We look for the biaxial strain in the (11-20) plane that brings the volume per atom of CaMgO2 (R-3m) to 11.58 Å³. A deviation of 0.03 Å³ is allowed. The method is CHGNet 0.3.0, in the chgnet package. The available settings are -2, -1, 0, +1 and +2 %, and no others.

First run: +1 %. Result: 11.95 Å³. The current value is too high. Physics tells us that stretching a crystal usually gives it more volume. This points to 0 %, which gives 11.83 Å³. A linear estimate from the last two runs gives about −2.1 %. The closest setting we can use is −2 %. The result is 11.58 Å³. The result is close enough to 11.58 Å³. The search ends after three runs.